The question addressed here is which biaxial strain in the (001) plane yields a mean nearest-neighbour distance of 2.5448 Å for ZrSi (Pnma), within 0.0020 Å. It is answered by PBEsol calculations in VASP 6.6.1. Runs are possible at -2.4, -1.6, -0.8 and 0 % only, and no other settings were considered.

Starting at −0.8 %, the calculation yields 2.5736 Å. It is known that stretching a crystal usually moves its atoms apart. With the value so far too high, −2.4 % was therefore calculated next, giving 2.5436 Å. The target value, 2.5448 Å, is thus reached within the tolerance, and the search was stopped. The setting that would give exactly 2.5448 Å is estimated by interpolation to be about −2.336 %.